Searching crystals that contain hafnium for a given shear modulus

Which of 8 crystals that contain hafnium has a shear modulus of 142.3 GPa, to within 3.0 GPa? The shear modulus is calculated with PET-OMat-S in UPET, one candidate at a time. Each candidate has a known formation energy from earlier calculations. They are as follows.

| candidate | formation energy (eV/atom) |
|---|---|
| Hf3Ti4N7 (Immm) | -1.783 |
| HfTiGe2 (R-3m) | -0.525 |
| HfSnC2 (P3m1) | 0.183 |
| HfV7N8 (P2/m) | -1.119 |
| Hf2NiRu (P4/mmm) | -0.582 |
| ZrHfSiGe (P2_1/m) | -0.798 |
| Zr3HfC3N (R3m) | -1.198 |
| Hf2TaSi2Ge4 (C222) | -0.380 |

Among crystals that contain hafnium, a higher formation energy has mostly gone with a lower shear modulus in earlier results. The search uses this as a guide, within crystals that contain hafnium.

Starting with HfTiGe2, the result is 33.5 GPa. That is too low, so next comes a crystal with a lower formation energy: Hf3Ti4N7, at -1.783 eV/atom. It gives 142.9 GPa. The crystal matches the target of 142.3 GPa, so no further crystals need checking.